The biaxial strain in the (001) plane at which KNaLi2Se2 (P4mm) reaches the wanted in-plane stress

You wanted to know what biaxial strain in the (001) plane brings the in-plane stress of KNaLi2Se2 (P4mm) to -0.363 GPa, give or take 0.070 GPa. I ran PBE calculations in VASP to find out. The set-up only allows runs at -2, -1, +1 and +2 %, so I can't check any intermediate values.

At -2 %, the starting point, the result was -0.725 GPa.

Because more stretching needs more tensile stress, a value that is too low tells you which side of the range to search. I therefore went to +1 % and got 0.352 GPa.

Going by a straight line through the two most recent runs, the target should lie near -1.0 %. I used the nearest available setting, -1 %, which gave -0.332 GPa.

That falls within the tolerance, so no further runs were needed.